I want the mean nearest-neighbour distance of CsLaMoO5 (P4/nmm) to come to 2.0799 Å, within 0.0020 Å, and I search for the pressure that achieves this with PBE calculations in SIESTA 5.4.2. For this exercise, runs are possible at 0, 3, 6 and 9 GPa only.

My first run, at 0 GPa, gives 2.0948 Å. The current result is too high. I use the fact that pressure usually brings the atoms closer together to choose the side, and run 6 GPa. The result is 2.0680 Å. Drawing a straight line through the last two results, I expect the target near 3.3 GPa. I run the closest available setting, 3 GPa, and get 2.0788 Å. Close enough: the search finishes here, after three runs in total.